Finding a wanted band gap among crystals of space group P-6m2

We search 11 crystals of space group P-6m2 for a band gap of 5.8 eV within 0.2 eV, computing one candidate at a time with HSE06@PBE in GPAW. A separate rVV10 relaxation fixed the crystal structures before this step.

You start from the known mean atomic masses of the candidates, listed below.

| candidate | mean atomic mass (u) |
|---|---|
| ZnPbS2 | 84 |
| AlB3N4 | 14 |
| WMoS4 | 68 |
| W3MoS8 | 75 |
| Al3BN4 | 18 |
| MoTeSe | 101 |
| WMo3S8 | 61 |
| WMoTe2Se2 | 115 |
| WMo3Se8 | 92 |
| BN | 12 |
| AlN | 20 |

For crystals of space group P-6m2, previous calculations show that mean atomic mass and band gap mostly move in opposite directions. A higher mean atomic mass thus points to a smaller band gap, and we choose accordingly.

You start with WMo3S8, which gives 1.4 eV. That is too low, so the next candidate has a lower mean atomic mass: BN, with 12 u. It gives 5.7 eV. That matches the target of 5.8 eV, and the search ends after two runs.